For Ni2SiGe (P2_1/m), we look for the pressure at which the density comes to 7.556 g/cm³ within 0.020 g/cm³. All runs use PBEsol and are done in VASP. Runs can be done at 0, 2.5, 5 and 7.5 GPa, but not at any setting in between or beyond.

The first run, at 0 GPa, gives 7.257 g/cm³. Physics helps here: pressure raises the density. As the current value is too low, we move to 2.5 GPa. The result is 7.364 g/cm³.

From a straight line through the two latest results, the target should be reached at about 7.0 GPa. Running at 7.5 GPa, the nearest option, gives 7.563 g/cm³. That is close enough to the target of 7.556 g/cm³, so the search ends after three runs.